The volume per atom of Si (diamond) as a function of biaxial strain in the (001) plane

To pin down the biaxial strain in the (001) plane at which Si (diamond) had a volume per atom of 19.82 Å³, within 0.03 Å³, a series of PBEsol runs was made in Quantum ESPRESSO. Only a fixed set of settings was available for the simulations: -2.4, -1.6, -0.8 and 0 %.

A first calculation at 0 % yielded 20.04 Å³. With the current value too high, the search drew on a basic fact: stretching a crystal usually gives it more volume. Following it, the next run was made at −1.6 % and gave 19.65 Å³. A straight line through the last two runs reached the target at about −0.90 %. The nearest available setting was −0.8 %, which gave 19.84 Å³. This matched 19.82 Å³ closely enough, and the search was complete.